Using Quantum ESPRESSO at the PBEsol level, we searched for the share of N replaced by C giving Si2GeN4 (Pm) a gap between filled and empty levels of 0.04 eV, within 0.20 eV. Calculations can only be run at the following settings: 0, 4.17, 6.25 and 12.5 %.

A first calculation at 4.17 % yields 0.47 eV. The value is above the target. With only one point the direction is unclear, so a second run at 6.25 % was made, giving 0.41 eV. The result moved towards the target without reaching it. Going further, to 12.5 %, gives 0.00 eV. That falls within the tolerance, which ends the search after three runs.